# Searching crystals that contain nitrogen for a target density

The search covers 8 crystals that contain nitrogen and seeks a density of 4.84 g/cm³, within 0.20 g/cm³, using PET-OMat-S in UPET 0.3.1 for one candidate after another. For every candidate, the mean atomic mass is already known and appears in the table.

| candidate | structure | mean atomic mass (u) |
|---|---|---|
| Nb4CN3 | P-3m1 | 53.21 |
| Al3InN4 | C2/m | 31.47 |
| ZrHfN | Pm | 94.57 |
| YAl4InN6 | Cm | 32.97 |
| GaAlN2 | C2 | 31.18 |
| GaInBN3 | P3m1 | 39.56 |
| Ta3Nb4N7 | I4/mmm | 72.32 |
| AlB4P4N | R3m | 20.81 |

For crystals that contain nitrogen, earlier results link a higher mean atomic mass to a higher density in most cases. The choice of the next candidate follows this trend. The first candidate is Al3InN4. Its density is 5.43 g/cm³. That is too high, so the next candidate has a lower mean atomic mass: GaAlN2, with a mean atomic mass of 31.18 u. It gives 4.76 g/cm³. The search ends here, after two runs, with this crystal as the answer.